Target: a maximum zone-centre phonon frequency without LO shift of 479.99 cm⁻¹ within 20.00 cm⁻¹, among 16 crystals of space group I-4m2 that contain nitrogen. Each candidate is calculated in turn with PET-OMAD-S in UPET 0.3.1. Known volumes per atom of the candidates, taken from earlier calculations, are listed below.

| candidate | volume per atom (Å³) |
|---|---|
| Al3As2N | 17.753 |
| AlSnBrN2 | 15.532 |
| ScAl2N3 | 11.645 |
| Ca4SbBr2N | 25.721 |
| La3Ge2N3O4 | 12.587 |
| AlIn2As2N | 21.693 |
| Ti2Mo2CN | 12.310 |
| Al2GaAsN2 | 14.112 |
| AlCu2IN2 | 13.037 |
| B3AsN2 | 8.104 |
| AlGa2N3 | 11.080 |
| In3P2N | 21.692 |
| InAg2IN2 | 17.118 |
| In3As2N | 23.330 |
| Ga5SbN4 | 14.299 |
| Sc2AlGa2N5 | 12.274 |

Among crystals of space group I-4m2 that contain nitrogen, those with a larger volume per atom have mostly had a lower maximum zone-centre phonon frequency without LO shift in earlier results, which guides the search.

Ga5SbN4 first. Its maximum zone-centre phonon frequency without LO shift comes out as 678.49 cm⁻¹.

The result is too high, which points to a larger volume per atom. The next candidate is therefore In3P2N, with a volume per atom of 21.692 Å³, and it gives 413.87 cm⁻¹.

Since the result falls short, the next pick has a smaller volume per atom: Al3As2N at 17.753 Å³, yielding 479.08 cm⁻¹.

Close enough to 479.99 cm⁻¹, so this is the crystal sought.